We searched among 12 crystals of space group P31m that contain sulfur for one with a band gap of 4.252 eV, within 0.100 eV, calculating the band gap with HSE06@PBE in GPAW for one candidate at a time. Structural relaxation had been carried out separately with PBEsol before the properties were computed. The known values of the mean atomic mass for the candidates are collected in the following table.

| candidate | mean atomic mass (u) |
|---|---|
| Mg3Zn3CdHg5S12 | 74 |
| Mg3TeS2 | 44 |
| Mg3SeS2 | 36 |
| Zn3Be3TeSe3S2 | 54 |
| Mg3Hg3Se5S | 92 |
| Mg3Hg3SeS5 | 76 |
| Zn3Be3Te2Se3S | 62 |
| Cs4Au6S5 | 125 |
| Mg3Zn2CdSe3S3 | 54 |
| Zn6Te3SeS2 | 77 |
| Mg6SeS5 | 32 |
| Pb3SeS2 | 127 |

The choice of candidates was guided by earlier results for crystals of space group P31m that contain sulfur, in which a higher mean atomic mass mostly goes together with a smaller band gap. The initial calculation, for Mg3SeS2, gives 4.101 eV. The value falls short of the target, and we therefore selected Mg6SeS5, whose mean atomic mass of 32 u is lower. Its calculation gives 4.279 eV. This candidate is accordingly the crystal in question, which brought the search to an end.